We look for the biaxial strain in the (001) plane at which CoSi2 (fluorite) has a volume per atom of 12.291 Å³. A result within 0.020 Å³ of this counts as a match. All runs use r2SCAN in VASP. It helps to know from the start that runs are possible only at -3, -2, -1 and 0 % and at no setting in between.

The first run, at -3 %, gives 12.242 Å³.

At this point the result is too low. Here a basic fact helps us: stretching a crystal usually gives it more volume. Following it, we choose -2 % for the next run and obtain 12.319 Å³. Here no available setting gives the target. The neighbouring settings -3 % and -2 % give results on either side of 12.291 Å³, yet both fall outside the tolerance. The nearest result comes from -2 %, which gives 12.319 Å³. If we draw a straight line between the two results, it meets the target at about -2.4 %.